# Pressure and the lattice parameter c of ZrTaNb4N6 (P3m1)

The runs below seek the pressure at which ZrTaNb4N6 (P3m1) has a lattice parameter c of 15.0665 Å, within 0.0100 Å. All of them were carried out with PBE in VASP 6.6.1. Because runs are possible only at 0, 5, 10, 15 and 20 GPa, any setting outside this list lies beyond what the data set can address.

The search begins at 0 GPa, where the result is 15.3523 Å.
The result up to here was too high. Given that pressure usually shortens the lattice parameters, the appropriate next setting was 5 GPa, and it gave 15.2761 Å.
A linear estimate from the last two runs places the target near 18.8 GPa, so the next run is made at the nearest available setting, 20 GPa. It yields 15.0619 Å.
With this the search was complete, since the result is within the tolerance.